Problem: which of 10 crystals of space group R32 has a maximum zone-centre phonon frequency without LO shift of 1228.3 cm⁻¹, to within 20.0 cm⁻¹? We calculate the maximum zone-centre phonon frequency without LO shift with SevenNet-l3i5 in SevenNet 0.13.0, one candidate at a time.

The mean nearest-neighbour distance of every candidate is already known from previous calculations. The values are collected here:

| candidate | mean nearest-neighbour distance (Å) |
|---|---|
| RbMg2BO3F2 | 1.789 |
| Ca6Ti2CoPdO12 | 2.101 |
| Nb3V3As2 | 2.550 |
| YScAl2O6 | 1.951 |
| RbLiTa2O6 | 2.137 |
| SrZrAl2O6 | 1.974 |
| Li5Bi | 3.040 |
| SrZrTi2O6 | 2.045 |
| SrTiGa2O6 | 1.941 |
| SrTiBi2O6 | 2.075 |

Among crystals of space group R32, a larger mean nearest-neighbour distance has so far mostly gone with a lower maximum zone-centre phonon frequency without LO shift. This guides the choice of the next candidate.

Starting with RbLiTa2O6, we find a maximum zone-centre phonon frequency without LO shift of 884.1 cm⁻¹. With the value too low, the next choice is RbMg2BO3F2, which has a smaller mean nearest-neighbour distance of 1.789 Å and gives 1238.8 cm⁻¹. That makes it the crystal we set out to find.